The search covers 12 crystals of space group Pm for a Young's modulus of 129.5 GPa, within 9.0 GPa. Each candidate is run separately with PBEsol in the unnamed plane-wave code.

The mean nearest-neighbour distance of every candidate is known from earlier calculations and listed below.

```
candidate,mean nearest-neighbour distance (Å)
Sc4GaInN6,2.197
Li2YSbTe3Se,2.801
Bi4IBr3O4,2.486
Si7Pb,2.378
Ga3AlN4,1.919
Sc4AlGaIn4N10,2.211
AlGaSbP,2.462
Ga6Sb2AsP3,2.414
AlGa5As3N3,2.113
GaInAsP,2.462
Si7Ge,2.352
Si7Sn,2.374
```

Since a larger mean nearest-neighbour distance has mostly meant a lower Young's modulus for crystals of space group Pm in earlier results, the next candidate is picked by its mean nearest-neighbour distance.

Si7Pb comes first. Its Young's modulus is 108.6 GPa. To go up, the next choice is Si7Ge, whose mean nearest-neighbour distance of 2.352 Å is smaller. It gives 146.4 GPa. The result is too high. Next comes Si7Sn, whose mean nearest-neighbour distance is larger (2.374 Å). It gives 125.2 GPa. That matches the target of 129.5 GPa, so this is the crystal sought, found after three runs.